This example searches 8 crystals that contain strontium for a shear modulus of 15.3 GPa, within 2.0 GPa. Using SevenNet 0.13.0 with SevenNet-0, we calculate the candidates one by one. Each candidate's mean nearest-neighbour distance has been calculated before, and the values are summarised below.

```
candidate  structure  mean nearest-neighbour distance (Å)
SrPt6B2       P6/mmm                                 2.27
SrNb2PbO6     P4/mmm                                 2.20
SrTi2PbO6      Fm-3m                                 2.14
SrCaNF           R3m                                 2.53
Sr2TiPbO6       P4mm                                 2.09
SrCl2       fluorite                                 3.05
Sr2ZrPbO6       C2/m                                 2.20
Sr2ZrSnO6       Pmm2                                 2.20
```

Among crystals that contain strontium, earlier results show a general pattern: where the mean nearest-neighbour distance is larger, the shear modulus is mostly lower. This helps guide the search. The first candidate is Sr2ZrSnO6, with a shear modulus of 67.9 GPa. Too high. SrCl2, with a larger mean nearest-neighbour distance of 3.05 Å, comes next. It yields 15.3 GPa. That is close enough to 15.3 GPa, and the search ends with this crystal.